## Searching among crystals that contain lead for a given band gap

Candidates from a set of 10 crystals that contain lead are calculated in turn, with HSE06@PBE in GPAW, until one has a band gap within 0.100 eV of 2.959 eV. The geometries come from an earlier relaxation with PBEsol.

For all candidates, the mean atomic mass is known in advance. The values are as follows.

| candidate | mean atomic mass (u) |
|---|---|
| Li4PbSe2I2 (P4/mmm) | 72 |
| KPbIBrCl (Pmmm) | 98 |
| SrZrHfPbO6 (I-4) | 66 |
| Si2GePbO8 (C2/m) | 39 |
| SrHfSnPbO6 (P4/mmm) | 69 |
| Sr2HfPbO6 (I4/m) | 66 |
| CaPb3S4 (Pm-3m) | 99 |
| BaW2PbO8 (I-4) | 70 |
| Sr2ZrPbO6 (P4/m) | 57 |
| Cs2GePbBr6 (Fm-3m) | 103 |

In earlier results for crystals that contain lead, the mean atomic mass and the band gap mostly move in opposite directions: a higher mean atomic mass comes with a smaller band gap. The search uses this. Starting with Li4PbSe2I2, the result is 1.422 eV. To raise the value, a candidate with a lower mean atomic mass is taken: Sr2ZrPbO6, at 57 u. The result is 3.003 eV. The search is complete. This crystal is the one that was looked for.